This search uses LDA in VASP 6.6.1 to calculate the Fermi velocity of 10 crystals that contain silver, one at a time, until one comes to 9.9 ×10⁵ m/s within 0.2 ×10⁵ m/s.

Here is the volume per atom for each candidate, taken from earlier calculations.

<table>
<tr><th>candidate</th><th>structure</th><th>volume per atom (Å³)</th></tr>
<tr><td>Ag3Bi</td><td>P-6m2</td><td>19.750</td></tr>
<tr><td>AlAg</td><td>WC type</td><td>15.753</td></tr>
<tr><td>AlAg3</td><td>Fm-3m</td><td>15.767</td></tr>
<tr><td>MnAgPtGe</td><td>F-43m</td><td>14.845</td></tr>
<tr><td>InCuAgSn</td><td>P3m1</td><td>20.099</td></tr>
<tr><td>NiAg2Sn</td><td>F-43m</td><td>15.644</td></tr>
<tr><td>AgW2</td><td>Fmmm</td><td>15.618</td></tr>
<tr><td>Co2AgMo</td><td>P4/mmm</td><td>12.435</td></tr>
<tr><td>Li2AgSn</td><td>Heusler</td><td>15.673</td></tr>
<tr><td>Li2InAg</td><td>F-43m</td><td>16.263</td></tr>
</table>

Among crystals that contain silver, a larger volume per atom has mostly gone with a higher Fermi velocity in earlier results. That is used here to pick candidates.

The search opens with Ag3Bi, and the result is 8.8 ×10⁵ m/s. The result is below the target. Moving to a larger volume per atom, we try InCuAgSn (20.099 Å³), which gives 9.9 ×10⁵ m/s. This crystal fits the target, and the search ends here.